Calculations with PET-OMat-S in UPET seek the pressure at which the density of Pd (fcc) equals 11.62 g/cm³, within 0.02 g/cm³. Runs can be made at 0, 1.5, 3 and 6 GPa only.

The first run, at 3 GPa, gives 11.74 g/cm³. So far the value was too high. The search moved to 1.5 GPa because pressure raises the density. This run gave 11.63 g/cm³. This is close enough to the target. The search took two runs in all.